Which of 8 crystals of space group R3m reaches a band gap of 0.317 eV, within 0.020 eV? PBE+D3(BJ) calculations in ABINIT 10.8.3 test one candidate at a time.

Earlier calculations give the formation energy of each candidate:

| candidate | formation energy (eV/atom) |
|---|---|
| Bi3SbS6 | -0.4435 |
| CdSnS2 | -0.4095 |
| InCuAsCl | -0.0829 |
| KClO3 | -0.8050 |
| SiPbSb2 | 0.2972 |
| In2Sb2Te5Se | -0.2158 |
| Ga2In2Te3S | -0.2825 |
| In4TeSe2S | -0.4358 |

For crystals of space group R3m, earlier results suggest that the band gap is mostly smaller where the formation energy is higher, so the choice follows the formation energy.

SiPbSb2 comes first. Its band gap is 0.000 eV. To go up, the next choice is InCuAsCl, whose formation energy of -0.0829 eV/atom is lower. It gives 0.000 eV. Since the result falls short of the target, the next candidate is chosen with a lower formation energy. This is In2Sb2Te5Se, with a formation energy of -0.2158 eV/atom, and its calculation yields 0.000 eV. The result is too low. Next comes Ga2In2Te3S, whose formation energy is lower (-0.2825 eV/atom). It gives 0.439 eV. Outcome: none. By the search rule and the results so far, the formation energy should lie between -0.2825 eV/atom and -0.2158 eV/atom. No remaining candidate has a formation energy in that interval. The nearest value came from Ga2In2Te3S (0.439 eV).